Finding the biaxial strain in the (0001) plane that gives MoSnSe4 (P-6m2) a chosen mean nearest-neighbour distance

This section looks for the biaxial strain in the (0001) plane at which MoSnSe4 (P-6m2) has a mean nearest-neighbour distance of 2.6717 Å. A deviation of 0.0007 Å is allowed. The calculations use rev-vdW-DF2 in Quantum ESPRESSO. Runs are possible only at the following settings: 0, +0.75, +1.5 and +2.25 %.

The first run, at +0.75 %, gives 2.6605 Å. So far the result is too low. Since stretching a crystal usually moves its atoms apart, the next setting should be +2.25 %. The run with +2.25 % gives 2.6713 Å. The result matches 2.6717 Å within the tolerance. So the search stops after two runs.